The question addressed is which strain along [001] under uniaxial stress brings the transverse strain of TaW3Se6S2 (Pm) to 0.104 %, within 0.009 %. Answers are obtained from LDA calculations carried out in SIESTA 5.4.2. Calculations are available only at the following settings: -1.5, -0.75, +0.75 and +1.5 %.

Starting at -0.75 %, one obtains 0.043 %. So far the value is too low. It is known that a crystal that is stretched in one direction usually shrinks across it. The search therefore moves to -1.5 %, and the result is 0.104 %. The target of 0.104 % is thereby met within the tolerance, and the search stops here.